**Search over biaxial strain in the (001) plane for a target volume per atom of TiO2 (P4_2/mnm)**

Task: find the biaxial strain in the (001) plane at which TiO2 (P4_2/mnm) has a volume per atom of 10.323 Å³ (tolerance 0.020 Å³). Calculations are run with r2SCAN in VASP 6.6.1. Runs are possible only at the following settings: -3, -2, -1 and 0 %.

The search begins at 0 %, which gives 10.450 Å³.

Result so far: too high. It is known that stretching a crystal usually gives it more volume. Accordingly, -2 % was run next and gave 10.177 Å³.

A straight line through the last two runs reaches the target at about -0.9 %. The nearest available setting, -1 %, gives 10.311 Å³.

The result lies within the tolerance of the target, so the search was ended after three runs.